## Tuning the volume per atom of WMo3Te4S4 (P3m1) by strain along [11-20] under uniaxial stress

At what strain along [11-20] under uniaxial stress is the volume per atom of WMo3Te4S4 (P3m1) equal to 21.124 Å³, within 0.020 Å³? rev-vdW-DF2 calculations in VASP give the answer. The available settings are -2.25, -1.5, -0.75 and 0 %, and no others can be run.

At 0 % the result is 21.424 Å³. The current value is too high. It is known that stretching a crystal usually gives it more volume. This points to -1.5 %, and the run there gives 21.219 Å³. The last two results, joined by a straight line, hit the target at about -2.20 %. A run at -2.25 %, the nearest setting, gives 21.118 Å³. That result is close enough to 21.124 Å³. The search stops after three runs.